Which of the crystals that contain platinum has the wanted net spin moment per atom

Here are 10 crystals that contain platinum. We want one whose net spin moment per atom comes to 0.587 μB, within 0.040 μB. Candidates are calculated one after another with PBE in FLEUR MaX-R8.1. Before these calculations, the structures had already been relaxed with PBEsol. Earlier calculations already give the density of states near the Fermi level of each candidate. The table below lists them.

```json
[
  {"candidate": "Ni2Pt", "structure": "P-3m1", "DOS within 0.2 eV of the Fermi level (states/eV per atom)": 1.5},
  {"candidate": "Fe2Ni2CuPt3", "structure": "Pmmm", "DOS within 0.2 eV of the Fermi level (states/eV per atom)": 0.8},
  {"candidate": "Ni2PdPt", "structure": "C2/m", "DOS within 0.2 eV of the Fermi level (states/eV per atom)": 1.4},
  {"candidate": "AlCo2Pt", "structure": "Pmmm", "DOS within 0.2 eV of the Fermi level (states/eV per atom)": 1.1},
  {"candidate": "FeNiPt2", "structure": "Pmmm", "DOS within 0.2 eV of the Fermi level (states/eV per atom)": 1.0},
  {"candidate": "Fe2NiPt", "structure": "P2/m", "DOS within 0.2 eV of the Fermi level (states/eV per atom)": 0.8},
  {"candidate": "CoCuPt", "structure": "half-Heusler", "DOS within 0.2 eV of the Fermi level (states/eV per atom)": 1.2},
  {"candidate": "Co2PdPt", "structure": "Pmmm", "DOS within 0.2 eV of the Fermi level (states/eV per atom)": 1.1},
  {"candidate": "MnFe6PdPt2", "structure": "P4mm", "DOS within 0.2 eV of the Fermi level (states/eV per atom)": 0.9},
  {"candidate": "FePt", "structure": "R-3m", "DOS within 0.2 eV of the Fermi level (states/eV per atom)": 0.7}
]
```

Earlier results for crystals that contain platinum show a pattern. Those with a higher density of states near the Fermi level mostly have a smaller net spin moment per atom. That helps steer the search.

1. The search opens with Fe2Ni2CuPt3. Its net spin moment per atom is 1.059 μB.
2. That is too high, so the next candidate should have a higher density of states near the Fermi level. The choice is AlCo2Pt, whose density of states near the Fermi level is 1.1 states/eV per atom. It gives 0.613 μB.

That result is close enough to the target of 0.587 μB. The search ends with this crystal.